**Finding the biaxial strain in its plane that gives PtSn2Se2S4 (single layer) a wanted mean nearest-neighbour distance**

At which biaxial strain in its plane does the mean nearest-neighbour distance of PtSn2Se2S4 (single layer) reach 2.4790 Å, within 0.0009 Å? We answer this with PET-MAD-S 1.6 calculations in UPET 0.3.1. Only the settings -1.6, -0.8, 0, +0.8 and +1.6 % are available for runs.

The first run, at 0 %, gives 2.4883 Å. The value is too high. Since stretching a crystal usually moves its atoms apart, the next setting to try is −1.6 %, which gives 2.4796 Å. That is close enough to the target of 2.4790 Å, and we are done after two runs.